Transverse speed of sound screening across crystals of space group Pmm2

Among 9 crystals of space group Pmm2, a crystal with a transverse speed of sound of 2.1 km/s ± 0.1 km/s is sought. Candidates are calculated one by one with PET-MAD-S 1.6 in UPET. The following table gives the mean atomic mass, known beforehand, for every candidate.

```
candidate   mean atomic mass (u)
AlGa3SbAs3                    73
HfTiWMoSi4                    77
ZnAg6Sn                      104
MgHgTeSe                     108
Ga4SbAsP2                     67
ZrHfTi2N4                     53
B4SbAsP2                      38
Al4SbAsP2                     46
TiWC2                         64
```

Earlier results for crystals of space group Pmm2 show that those with a higher mean atomic mass mostly have a lower transverse speed of sound. This guides the choice of candidates.

1. Run 1: AlGa3SbAs3, transverse speed of sound 2.8 km/s.
2. The result is too high. HfTiWMoSi4, with a higher mean atomic mass of 77 u, follows and gives 2.8 km/s.
3. Too high. Moving to a higher mean atomic mass, ZnAg6Sn (104 u) is calculated next and gives 1.5 km/s.

Search ended without a match. From the results obtained and the search rule, the wanted crystal should have a mean atomic mass between 77 u and 104 u. No untried candidate falls in this interval. Closest result: ZnAg6Sn, with 1.5 km/s.